**On the pressure required for a given lattice parameter c of MnFe2Co2NiPdPt (R3m)**

At what pressure does the lattice parameter c of MnFe2Co2NiPdPt (R3m) reach 50.31 Å, to within 0.05 Å? This question is addressed here by calculations with MACE-MPA-0 in MACE. The set of settings at which calculations were possible is limited to 0, 3, 6 and 12 GPa.

The starting point is 3 GPa, for which the calculation returns 49.99 Å. Given that the present result is too low, and given that pressure usually shortens the lattice parameters, the appropriate next setting is 0 GPa. It gives 50.28 Å. Since this agrees with the target of 50.31 Å to within the tolerance, the search concludes after two runs.